# Identification of a crystal with a prescribed ionisation energy among films that contain potassium

Which of 11 films that contain potassium has an ionisation energy of 6.301 eV, within 0.200 eV, is examined here with HSE06@PBE in GPAW 26.7.0, the ionisation energy being calculated for one candidate at a time. The crystal structures had previously been relaxed with PBEsol. Values of the band gap are available from earlier calculations for all candidates and are collected in the table below.

| candidate | crystal structure | film | band gap (eV) |
|---|---|---|---|
| K3Ag2Bi5S10(11-20) | – | 10 Å, Ag at the surface | 1.39 |
| KLuF4(11-20) | R-3m | 7.7 Å | 8.84 |
| RbK2Cl3(110) | I4/mmm | 9.5 Å | 6.15 |
| K2HgO2(110) | I4/mmm | 8.3 Å | 3.80 |
| K4TeC4S3N4(010) | – | 13 Å, Te at the surface | 4.62 |
| K4C4S3N4O(010) | – | 13 Å, O at the surface | 5.32 |
| K2MgH2F2(001) | I4/mmm | 6.6 Å | 4.35 |
| KBrF6(11-20) | R-3 | 3.8 Å | 5.14 |
| KNa3O2(111) | – | 13 Å, K at the surface | 1.81 |
| KTlCl2(10-10) | P-3m1 | 15.0 Å | 4.61 |
| KI(001) | rock salt | 10.5 Å | 4.94 |

In earlier results for films that contain potassium, crystals with a larger band gap were mostly found to have a higher ionisation energy, and this was taken into account in choosing the next candidate.

A value of 2.932 eV is found for the first candidate, KNa3O2(111).

The value is too low, and K4C4S3N4O(010), having a larger band gap of 5.32 eV, is therefore examined. It gives 6.385 eV.

This crystal is therefore the one that was sought, and the search was concluded after two runs.